My aim was to find a crystal among 9 crystals of space group P1 that contain carbon with a band gap of 1.40 eV, allowing a deviation of 0.06 eV. Each candidate was calculated separately with PBE in VASP.

Before calculating anything, I listed the known mean atomic mass of every candidate.

\begin{tabular}{lr}
\hline
candidate & mean atomic mass (u) \\
\hline
MgSi6C6 & 20.38 \\
Si5Pb11C4 & 123.38 \\
Si5C19 & 15.36 \\
WC & 97.93 \\
Zr2SiC2 & 46.91 \\
Si15C7 & 22.97 \\
SiHC & 13.70 \\
SiC7 & 14.02 \\
H22C6O5 & 5.28 \\
\hline
\end{tabular}

My choice was guided by a trend in earlier results for crystals of space group P1 that contain carbon: those with a higher mean atomic mass mostly have a smaller band gap.

I began the search with H22C6O5 and obtained 4.64 eV. This was too high, so I chose a crystal with a higher mean atomic mass next: WC, whose mean atomic mass is 97.93 u. It gave 0.00 eV. The value was too low. I therefore picked Si15C7, with a lower mean atomic mass of 22.97 u, and got 0.00 eV. Since the result was below the target, I moved to a lower mean atomic mass and tried SiHC (13.70 u), which gave 1.36 eV. That meets the target of 1.40 eV within the tolerance, so this is the crystal I wanted, found after four runs.